Search over strain along [100] under uniaxial stress for a target effective hole mass in Sc3InN4 (P2_1/m)

The aim here is to find the strain along [100] under uniaxial stress at which Sc3InN4 (P2_1/m) has an effective hole mass of 0.568 mₑ, within 0.005 mₑ. The effective hole mass was calculated with r2SCAN in VASP. Only the settings -1.5, -0.75, 0, +0.75 and +1.5 % are accessible in these calculations.

A first run at +1.5 % gives 0.644 mₑ. Because the first run was made at an extreme setting and its value came out too high, the search can move in one direction only. With 0 %, the result is 0.553 mₑ. The values at 0 % and +1.5 % lie on either side of the target, so we tried +0.75 %, which lies between them, and obtained 0.567 mₑ. This is within the tolerance of the target, and the search ends here. An interpolation between the runs places the exact target of 0.568 mₑ at about +0.760 %.

Each run mentioned in the text appears in the table below, arranged in the order of calculation.

\begin{tabular}{lr}
\hline
strain (\%) & hole mass (mₑ) \\
\hline
1.5 & 0.644 \\
0 & 0.553 \\
0.75 & 0.567 \\
\hline
\end{tabular}